Biaxial strain in the (100) plane required for a target maximum zone-centre phonon frequency without LO shift in ZrTiPb2O6 (P4mm)

This entry documents a search for the biaxial strain in the (100) plane at which ZrTiPb2O6 (P4mm) attains a maximum zone-centre phonon frequency without LO shift of 793.73 cm⁻¹ (tolerance 1.00 cm⁻¹), using PBEsol in VASP. The search is restricted to the computed settings, namely -3, -2, -1 and 0 %.

The search begins at 0 %, where the result is 764.63 cm⁻¹. A value that is too low at the outermost setting leaves only one direction open. This was the outcome of the first run, and the search continued with −2 %, which gave 785.19 cm⁻¹. On a straight line through the last two results, the target lies at approximately −2.8 %. At −3 %, the closest available setting, the value is 794.27 cm⁻¹. This is within the tolerance, and the search ends here.